Search over share of Zn replaced by Mg for Zn3Cd3Se2S4 (P3m1). Target elastic constant C11: 75.8 GPa ± 0.6 GPa. Method SevenNet-0, program SevenNet. We can compute at 0, 33.3, 66.7 and 100 %, and at no setting in between.

Starting at 0 %: 80.8 GPa.
Run one sat at the edge of the available settings and came out too high. With one side left to search, 66.7 % is next. Result: 73.3 GPa.
Straight-line estimate: 44 %. Next run at 33.3 %, the nearest available, returns 75.8 GPa.
That meets the target of 75.8 GPa within tolerance. Search closed after three runs.